**Matching a target band gap within crystals of space group Pm that contain sulfur**

Using LAK in VASP, we calculate the band gap of 13 crystals of space group Pm that contain sulfur one by one until one comes within 0.10 eV of 2.07 eV. The structures used here come from an earlier relaxation with r2SCAN.

We already have the mean atomic mass for each candidate, so we list it here:

| candidate | mean atomic mass (u) |
|---|---|
| Nb2Mo2Se3S3 | 71.08 |
| TaNbS5 | 62.02 |
| Zn6TeSe3S2 | 68.41 |
| Mg3Zn3TeSe3S2 | 58.14 |
| Mg3Zn5S8 | 41.02 |
| MgZn5TeSe3S2 | 64.99 |
| MgHg3S4 | 94.29 |
| Mg6TeSe3S2 | 47.87 |
| Cd4Te2SeS | 101.98 |
| Nb2Mo2Se5S | 80.46 |
| ZnCd2HgS4 | 77.38 |
| Nb2Mo2SeS5 | 61.70 |
| Mg5ZnTeSe3S2 | 51.29 |

The choice is guided by a trend seen in earlier results for crystals of space group Pm that contain sulfur: the ones with a higher mean atomic mass mostly have a smaller band gap.

The first candidate is MgHg3S4, and its band gap comes out as 0.85 eV. To bring the value up, we choose a crystal with a lower mean atomic mass, namely ZnCd2HgS4 (77.38 u). The result is 1.50 eV. A linear estimate from the last two results points to a mean atomic mass of roughly 62.55 u. The closest remaining candidate is TaNbS5, at 62.02 u, which gives 0.00 eV. The result for TaNbS5 moved away from the target, against the rule of thumb, so the mean atomic mass is not all that counts here. We carry on with the search. Since that falls short, we go for a lower mean atomic mass. Mg6TeSe3S2, with a mean atomic mass of 47.87 u, gives 2.76 eV. A linear estimate based on the last two results lands at a mean atomic mass of about 51.41 u. The nearest remaining candidate, Mg5ZnTeSe3S2 (51.29 u), gives 2.42 eV. That is too high. The next candidate, Mg3Zn3TeSe3S2, has a higher mean atomic mass (58.14 u) and gives 2.08 eV. So this crystal matches within the tolerance, and the search stops here.